This experiment determines, with PBEsol in VASP 6.6.1, the biaxial strain in the (001) plane at which Ag5Cl4F (I4/mmm) has a band gap within 0.01 eV of 0.30 eV. No setting other than -1.2, 0, +1.2 and +2.4 % can be used in the runs.

First setting: 0 %. Result: 0.20 eV. Too low. To learn which direction raises it, the next run is at +1.2 %, which gives 0.25 eV.

Estimate (straight line through the last two runs): about +2.4 %. Next run at +2.4 %, nearest available. Result: 0.30 eV. The result agrees with the target of 0.30 eV to within the tolerance, so the search is complete after three runs.